**Matching a required net spin moment per atom within a set of crystals of space group P4/mmm**

This search looked for a crystal among 10 crystals of space group P4/mmm whose net spin moment per atom was 0.33 μB to within 0.08 μB. Each candidate was calculated separately with PBEsol in Quantum ESPRESSO. The following values of density of states near the Fermi level, one per candidate, came from earlier calculations.

```
candidate  DOS within 0.2 eV of the Fermi level (states/eV per atom)
MnAl2Cu                                                         0.45
MnFe6Co                                                         1.01
La2TiGaO6                                                       0.34
Mn3FeNi4                                                        0.75
In2CoCu                                                         0.41
HfRuSn2O6                                                       0.37
V2AlFe3                                                         0.84
Co3Pd                                                           1.12
HfVO4                                                           0.36
Ca2VGeO6                                                        0.19
```

Earlier results for crystals of space group P4/mmm showed that those with a higher density of states near the Fermi level mostly had a larger net spin moment per atom. This guided the choice of candidates.

For the first candidate, HfRuSn2O6, the calculated net spin moment per atom was 0.11 μB.

Since the last result fell short of the target, MnAl2Cu was tried next, as its density of states near the Fermi level of 0.45 states/eV per atom was higher. It gave 0.52 μB.

A straight line through the last two results put the target at a density of states near the Fermi level of about 0.41 states/eV per atom. Of the remaining candidates, In2CoCu came nearest, with 0.41 states/eV per atom, and it gave 0.16 μB.

The search ended without a match. Based on the results so far and the rule that guided the search, the wanted crystal was expected to have a density of states near the Fermi level between 0.41 states/eV per atom and 0.45 states/eV per atom, but none of the untried candidates fell in that range. The closest result was that of In2CoCu, at 0.16 μB.